Which of 13 sheets that contain tungsten has an electron affinity of 3.872 eV, within 0.040 eV? We calculate the electron affinity for one candidate at a time, with rev-vdW-DF2 in VASP 6.6.1.

Earlier work gives us the mean nearest-neighbour distance for all candidates. The table collects them.

| candidate | form | mean nearest-neighbour distance (Å) |
|---|---|---|
| WMoTe4 | single layer | 2.730 |
| WBr2O2 | 2 layers | 2.086 |
| WMo2Se6 | single layer | 2.538 |
| WMoSe3S | 2 layers | 2.476 |
| WTeS | 2 layers | 2.534 |
| WS2 | 3 layers | 2.416 |
| WMoS4 | 2 layers | 2.410 |
| Cu2WS4 | 2 layers | 2.266 |
| W2TeSe3 | 2 layers | 2.575 |
| W3Se4S2 | single layer | 2.469 |
| WTe2 | 2 layers | 2.735 |
| WS3 | single layer | 2.225 |
| WMoTe2S2 | 3 layers | 2.513 |

Among sheets that contain tungsten, a larger mean nearest-neighbour distance mostly goes with a smaller electron affinity, as earlier results show. This guides our next pick.

First we calculate WTeS. We get 4.871 eV. Above the target. Next comes WTe2, with a larger mean nearest-neighbour distance of 2.735 Å. It gives 3.845 eV. That matches the target of 3.872 eV, and we stop here after two runs.